Matching a chosen elastic constant C11 within a set of crystals of space group R3m

Goal of this workflow: among 14 crystals of space group R3m, find one whose elastic constant C11 is within 10.00 GPa of 321.68 GPa. The candidates are calculated one at a time in UPET at the PET-OMAD-S level.

The table below lists the mean nearest-neighbour distance of each candidate, taken from earlier calculations.

```
candidate	mean nearest-neighbour distance (Å)
Ga4Sb2AsP	2.478
Ga2In3Sb4N	2.512
Ge4SnTe2S3	2.716
BaSrIN	2.872
Cd2SnPb2S5	2.809
AlIn3As2P2	2.499
CsGeBr3	2.850
Sc3GaInN5	2.214
ZnSiN2	1.781
AgPtRu3	2.635
Si5Ge3Sn2	2.441
AlGa4P4N	2.223
BaTiO3	2.052
Si7Sn	2.374
```

Previous results for crystals of space group R3m show elastic constant C11 mostly decreasing as mean nearest-neighbour distance increases, so the candidates are chosen with that in mind.

To begin, we calculate Si7Sn and obtain 137.87 GPa.

Below target. Going to a smaller mean nearest-neighbour distance, we calculate BaTiO3 (2.052 Å) and get 252.73 GPa.

The last two results, joined by a straight line, point to a mean nearest-neighbour distance near 1.859 Å. Running ZnSiN2, whose mean nearest-neighbour distance of 1.781 Å is the nearest among those left, gives 326.01 GPa.

This crystal meets the target within the tolerance. The search took three runs in total.